At what biaxial strain in the (0001) plane does the minimum direct gap of AlCuO2 (R-3m) reach 2.53 eV, within 0.01 eV? Calculations with WC in GPAW 26.7.0 are used to answer this. The calculations start from structures relaxed beforehand with PBEsol. Only the settings -3, -2, -1 and 0 % may be used for the runs.

The search begins at -2 %, which gives 2.50 eV.

This is too low, and a single run cannot show which way to move, so a second run is made at -3 %. It gives 2.47 eV.

Drawing a straight line through the two latest results gives roughly -1.0 %. The run is made at -1 %, the nearest available, and returns 2.53 eV.

The result meets the target within the tolerance, and the search stops here, after three runs.